### On the biaxial strain in the (001) plane required for a given volume per atom of TiWSi2 (Pmm2)

This problem asks for the biaxial strain in the (001) plane that brings the volume per atom of TiWSi2 (Pmm2) to 14.256 Å³, within 0.020 Å³. Each run is a PBEsol calculation in GPAW 26.7.0. A run may be performed at each of the settings -1, 0, +1 and +2 %, but at no other setting.

A first run is made at 0 %. It gives 14.386 Å³. It is known that stretching a crystal usually gives it more volume. As the value so far is too high, the next setting lies on the side this indicates, and the run at −1 % gives 14.261 Å³. The result agrees with the target of 14.256 Å³ within the tolerance, so the search is complete after two runs.